Selection by density among crystals that contain nickel

Target for this search: a density of 10.3 g/cm³, within 0.2 g/cm³, among 12 crystals that contain nickel. The candidates are calculated one by one with LDA in SIESTA 5.4.2.

As a guide, the mean atomic mass of each candidate is tabulated below.

| candidate | mean atomic mass (u) |
|---|---|
| NiPtSi2 (Pmc2_1) | 77 |
| Ni3Ag3Sn2 (P-4m2) | 92 |
| NiPt2IrSi4 (Pm) | 94 |
| Al4NiAgRu2 (R-3m) | 60 |
| FeNiPt (P3m1) | 103 |
| Ni2Pt3Si3Ge2 (Cmmm) | 93 |
| Ni5CuSn6 (P-3m1) | 89 |
| Co3Ni3W2 (Amm2) | 90 |
| Ni3Pt (Cu3Au type) | 93 |
| NiRu3 (Pmm2) | 90 |
| Ni2PdRuSi2Ge2 (Pm) | 66 |
| NiPdIr2Si4 (Pm) | 83 |

For crystals that contain nickel, previous results indicate that the density is mostly higher when the mean atomic mass is higher. This is used to order the candidates. For Ni3Pt, the first candidate, the calculation gave 13.6 g/cm³. The value lies above the target. The next calculation was for Ni2PdRuSi2Ge2, which has a lower mean atomic mass (66 u), and the result was 8.2 g/cm³. The straight line through the two latest results met the target at a mean atomic mass of about 76 u, and NiPtSi2, at 77 u, was the nearest candidate left. It gave 9.8 g/cm³. A linear estimate from the last two results placed the target at a mean atomic mass of about 80 u. The nearest candidate left was NiPdIr2Si4 (83 u), which gave 10.2 g/cm³. The result matches the target of 10.3 g/cm³, so this is the crystal that was looked for. The search took four runs.